Searching crystals of space group Amm2 for a target formation energy

The question is which of 12 crystals of space group Amm2 reaches a formation energy of −0.45 eV/atom, within 0.10 eV/atom. I compute the candidates one by one with LDA in SIESTA. From earlier calculations, I already have the mean nearest-neighbour distance for every candidate:

```
candidate    mean nearest-neighbour distance (Å)
IrWO5                                     1.8788
MgPb5Se2S4                                2.7202
CuAg4AuSn2                                2.8269
MgSb2                                     3.0013
GePN3                                     1.6867
Ge2SeS                                    2.4732
MgZn2CdO4                                 1.9682
In5Au3Sn3Sb                               2.8341
LiTaS3                                    2.2885
Na3TaNb2O9                                2.0337
Cd2SeS                                    2.6340
Al4SiSnO10                                1.8196
```

In earlier results for crystals of space group Amm2, the formation energy mostly rises with the mean nearest-neighbour distance, so a larger mean nearest-neighbour distance points to a higher formation energy. I picked candidates on that basis.

The first candidate is MgSb2, with a formation energy of −0.06 eV/atom. To bring the value down, I pick In5Au3Sn3Sb, with a smaller mean nearest-neighbour distance (2.8341 Å), and get −0.08 eV/atom. That is too high, so I take a crystal with a smaller mean nearest-neighbour distance next: Cd2SeS, with 2.6340 Å. It gives −0.44 eV/atom. This crystal meets the target of −0.45 eV/atom, which ends the search.